The task was to set the pressure so that Na2Cd3Te4 (P-43m) had a minimum direct gap of 1.003 eV, within 0.006 eV. Calculations with PBEsol in Quantum ESPRESSO answered it. We could run the calculations at 0, 0.5, 1 and 1.5 GPa and at no other settings.

The search began at 0 GPa, which gave 0.890 eV. The first run sat at the edge of the available settings, and its value came out too low. That left one side to search. 0.5 GPa came next and gave 0.929 eV. A linear estimate put the target at about 1.45 GPa. The next run used 1.5 GPa, the nearest setting. Result: 1.001 eV. This lay within the tolerance of the target, so we stopped.

The table below lists all runs in the order they were made.

```
pressure (GPa),minimum direct gap (eV)
0,0.890
0.5,0.929
1.5,1.001
```